At what pressure does the lattice parameter c of Cd2HgSeS2 (P3m1) come to 20.6872 Å, within 0.0100 Å? To find out, we ran PBE calculations in VASP 6.6.1 at several settings. The settings open to us are 0, 0.5, 1, 1.5 and 2 GPa, and no runs are possible in between.

Starting from 0 GPa, the result is 20.9337 Å. Our current value is too high. Physics points the way here: pressure usually shortens the lattice parameters. Following that, we moved to 0.5 GPa and obtained 20.8655 Å.

A linear estimate based on the last two runs suggests about 1.81 GPa, so the next run is at 2 GPa, which comes out at 20.6833 Å. This lies within the tolerance of the target, so the search ends here, after three runs.